Which of 12 crystals of three elements has a shear modulus of 193.66 GPa, to within 7.00 GPa? To answer this, the shear modulus is calculated for individual candidates in turn, using r2SCAN in the unnamed code.

The table below lists the volume per atom of each candidate, as known from earlier calculations.

```
candidate                  volume per atom (Å³)
Zn2CdO3 (Cmc2_1)                          13.10
TaMoN2 (P-6m2)                            10.45
ZnCdO2 (Cm)                               13.84
Si4GeC5 (P3m1)                            10.64
Li2NbF6 (P-31m)                           10.69
KLuTe2 (R-3m)                             34.45
KGdTe2 (R-3m)                             36.33
Ga2In5As7 (R3m)                           26.86
LuIn3C3 (P6_3/mmc)                        15.97
Mg3CdS4 (P-43m)                           23.32
BaTiO3 (cubic perovskite)                 12.74
Li2HfF6 (P-31m)                           10.86
```

Among crystals of three elements, a larger volume per atom has in earlier results mostly gone with a lower shear modulus. The choice of candidates is guided accordingly.

A first calculation, for BaTiO3, gives 118.93 GPa. The result lies below the target, so TaMoN2 is taken next because of its smaller volume per atom of 10.45 Å³. It gives 197.66 GPa. This is the crystal that was sought, and the search ends.